PET-OMAD-S calculations in UPET 0.3.1 are used to find the biaxial strain in the (10-10) plane at which Sc2In (P6_3/mmc) has a density of 5.253 g/cm³, to within 0.010 g/cm³. Calculations can be done at -3.6, -2.4, -1.2 and 0 % only.

Starting at 0 %, the result is 5.087 g/cm³. The value so far is too low. Since stretching a crystal usually lowers its density, the next setting is -2.4 %, which gives 5.248 g/cm³. That is near enough to 5.253 g/cm³, so the search ends after two runs.